Formation energy across crystals of four elements: search for a target value

This search looks through 11 crystals of four elements for a formation energy of -2.165 eV/atom, within 0.100 eV/atom. I ran PBE calculations in CP2K 2026.2 for one candidate after another.

From earlier calculations I already have the volume per atom for every candidate, as shown in the following table.

```
candidate           volume per atom (Å³)
K2InAgCl6 (Fm-3m)                  29.13
MgZn4CdO6 (C2)                     13.16
CaTi2SnO6 (Amm2)                   13.32
Cs4PdPtF12 (R-3m)                  22.35
CoPdSiGe (Pmn2_1)                  14.25
BaSrZr2Se6 (P-6m2)                 28.89
K6SbPTe8 (Amm2)                    39.72
Na2ZnGeO4 (Pmm2)                   11.13
Ga4Sb2AsP (Pm)                     26.18
LuYAl2O6 (P4/mmm)                  10.11
AlGaIn2Sb4 (Cm)                    33.44
```

Earlier results for crystals of four elements link the two properties: a larger volume per atom mostly means a higher formation energy. I pick the candidate accordingly. I started with CaTi2SnO6 and obtained -2.715 eV/atom. Since the value falls short of the target, I took Cs4PdPtF12, whose volume per atom is larger at 22.35 Å³. The result was -2.165 eV/atom. That matches the target of -2.165 eV/atom within the tolerance, so this is the crystal I was after.